Crystals of space group P-6m2: a search by density

Among 10 crystals of space group P-6m2, we want one whose density comes to 5.90 g/cm³, within 0.30 g/cm³. The calculations use PBEsol in VASP 6.6.1, one candidate at a time. Before we start, the table shows the known mean atomic mass of every candidate.

| candidate | mean atomic mass (u) |
|---|---|
| Ca3ZrAs2C | 53 |
| Zr4AlGaC2 | 61 |
| Zn2SbI | 95 |
| Pd2Pt2SiGe | 117 |
| AlGaIn2Sn8P4 | 87 |
| Mg2MoBrN2 | 42 |
| Sc2InCuO4 | 42 |
| CrWN2 | 66 |
| ZrTaN2 | 75 |
| La2SnS2N2 | 70 |

Here is a helpful pattern from earlier results: among crystals of space group P-6m2, the mean atomic mass and the density mostly rise together. So we let the mean atomic mass guide our choice.

For Ca3ZrAs2C, the first one we try, the density is 3.73 g/cm³. We are below the target, which points to a higher mean atomic mass. The next candidate is La2SnS2N2, with a mean atomic mass of 70 u, and it gives 5.78 g/cm³. This crystal matches the target of 5.90 g/cm³, so we are done after two runs.